The question for AlN (rock salt) is this: at which pressure does its volume per atom come to 8.07 Å³, within 0.01 Å³? Calculations with r2SCAN in the unnamed plane-wave code will tell us. Here the choice is limited: a run can be performed at 0, 1.5, 3 and 6 GPa, and at no other setting.

The first run, at 0 GPa, gives 8.24 Å³. To correct a value that is too high, we use the fact that pressure lowers the volume per atom. It points to 1.5 GPa as the next setting, for which we find 8.19 Å³. If we draw a straight line through the last two results, it meets the target at roughly 5.1 GPa. We therefore run at 6 GPa, the closest setting available, and obtain 8.07 Å³. The result therefore lies close enough to the target of 8.07 Å³, and we stop after three runs.